We calculate the maximum zone-centre phonon frequency without LO shift of 12 crystals of space group P-3m1 that contain cobalt one by one with MACE-MPA-0 in MACE until one lands within 3 cm⁻¹ of 300 cm⁻¹. The table below lists the known mean atomic mass of each candidate.

| candidate | mean atomic mass (u) |
|---|---|
| Al2Co | 37.63 |
| Mn3Ga2Co6Sn | 64.71 |
| CoNiTe4 | 104.67 |
| FeCoPd | 73.73 |
| Fe3Co2Pt | 80.08 |
| VCo2Si6 | 37.48 |
| CoAg | 83.40 |
| Fe3Co2Ni | 57.35 |
| Fe3Co2Pd | 65.30 |
| Mn3Ga2Co6Si | 57.16 |
| CoCuPd | 76.30 |
| CoCu | 61.24 |

For crystals of space group P-3m1 that contain cobalt, earlier results link a higher mean atomic mass to a lower maximum zone-centre phonon frequency without LO shift in most cases, and the search follows this trend. We start with Fe3Co2Pt, which gives 255 cm⁻¹. To raise the value, we pick a crystal with a lower mean atomic mass, CoCu at 61.24 u. It gives 247 cm⁻¹. Against expectation, CoCu shifts the result away from the target. We conclude that mean atomic mass alone does not control it and continue. To raise the value, we pick a crystal with a lower mean atomic mass, Al2Co at 37.63 u. It gives 300 cm⁻¹. This crystal satisfies the target of 300 cm⁻¹ within the tolerance, and the search closes after three runs.